The question is which of 14 crystals of space group P3m1 that contain sulfur has a band gap of 1.958 eV, within 0.090 eV. The band gap is calculated for one candidate at a time with r2SCAN in GPAW.

The candidates and their known mean atomic masses are:

| candidate | mean atomic mass (u) |
|---|---|
| Li4SeS3 | 25.36 |
| Mg6TeSe3S2 | 47.87 |
| Hg6Te3Se2S | 148.03 |
| MgHg2S3 | 86.94 |
| MgPb2Se2S | 104.78 |
| Mg2Zn2SeS3 | 44.32 |
| Hg4TeSeS2 | 134.13 |
| Zn3HgTe2S2 | 89.51 |
| Be3Cd3SeS5 | 50.29 |
| Ge3TeSeS | 76.09 |
| Zn5Hg3SeS7 | 77.00 |
| MgZnCd2S4 | 55.34 |
| Mg2TeS | 52.07 |
| HgPbS2 | 117.98 |

For crystals of space group P3m1 that contain sulfur, those whose mean atomic mass is higher have mostly had a band gap that is smaller, according to earlier results. That guides which candidate comes next. First candidate: Mg2Zn2SeS3, with a band gap of 2.452 eV. The result is above the target. I turn to a crystal with a higher mean atomic mass, MgZnCd2S4 (55.34 u), which gives 1.997 eV. This is the crystal that was looked for, so the search ends here.